**Selecting from crystals of space group P3m1 by effective electron mass**

Among 11 crystals of space group P3m1, the aim is an effective electron mass of 0.20 mₑ within 0.01 mₑ. Candidates are calculated one after another with PBEsol in the unnamed plane-wave code. For each candidate, earlier calculations provide the band gap:

| candidate | band gap (eV) |
|---|---|
| Al6AsP5 | 1.169 |
| Al4GaB7N12 | 2.737 |
| Mg2ZnCdTe4 | 1.116 |
| ScAl5N6 | 3.020 |
| Zn8Se3S5 | 1.423 |
| Mg2ZnCdO4 | 0.947 |
| ZrCdN2 | 1.338 |
| Mg2CdHgTe4 | 0.567 |
| SiGe2PbO8 | 1.251 |
| Ga3AlN4 | 2.283 |
| AlGa5N6 | 2.115 |

Earlier results for crystals of space group P3m1 show that those with a larger band gap mostly also have a larger effective electron mass. This guides the choice of candidates.

The search begins with Al4GaB7N12, which gives 0.44 mₑ.

With the value above the target, AlGa5N6 is tried next for its smaller band gap of 2.115 eV. The result is 0.19 mₑ.

This is the crystal that was looked for, and the search ends here.